For ZnHgTeSe (R3m), the biaxial strain in the (0001) plane giving a volume per atom of 30.19 Å³ within 0.10 Å³ is located by calculations with PBE in the unnamed plane-wave code. Runs can be performed at -1.2, 0, +1.2 and +2.4 %, and at no other setting.

Starting at 0 %, the calculation returns 29.96 Å³. It is known that stretching a crystal usually gives it more volume. As the value was too low, the search moved to +2.4 %, and the result was 30.93 Å³. The target lies between the results at 0 % and +2.4 %, so the next run is at +1.2 %, between the two. It gives 30.44 Å³. The search ends without a match. The settings 0 % and +1.2 % are adjacent, and their results bracket the target of 30.19 Å³, yet both fall outside the tolerance. The closest result, 29.96 Å³, belongs to 0 %. A straight line between the two results meets the target at approximately +0.6 %.

The table below lists all runs described above, in the order in which they were made.

| strain (%) | volume per atom (Å³) |
|---|---|
| 0 | 29.96 |
| 2.4 | 30.93 |
| 1.2 | 30.44 |